**Finding the pressure that gives BN (P-6m2) a set minimum direct gap**

HSE06@PBE calculations in GPAW are used to find the pressure at which BN (P-6m2) has a minimum direct gap of 5.76 eV, to within 0.01 eV. Geometry relaxation was done separately, with rVV10. Calculations can be done at 0, 2, 4 and 8 GPa only.

Starting at 0 GPa, the result is 5.83 eV. With the first run at one end of the range and its value too high, there is only one direction left to search. 2 GPa comes next and yields 5.76 eV. This is within the tolerance, so the search ends.